Calculations with PBEsol, carried out in Quantum ESPRESSO 7.5, were used to determine the biaxial strain in the (10-10) plane at which the mean nearest-neighbour distance of Ta3V7Ge6 (P-62m) equals 2.5235 Å within 0.0010 Å. The search is restricted to the computed settings, namely 0, +1.5, +3 and +4.5 %.

Starting at +4.5 %, the value obtained is 2.5315 Å. As stretching a crystal usually moves its atoms apart, and the value obtained so far was too high, the search continued with +1.5 %. The result was 2.5144 Å. A linear estimate from the last two results places the target near +3.1 %. The closest setting, +3 %, gives 2.5240 Å. As the result falls within the tolerance, the search is complete.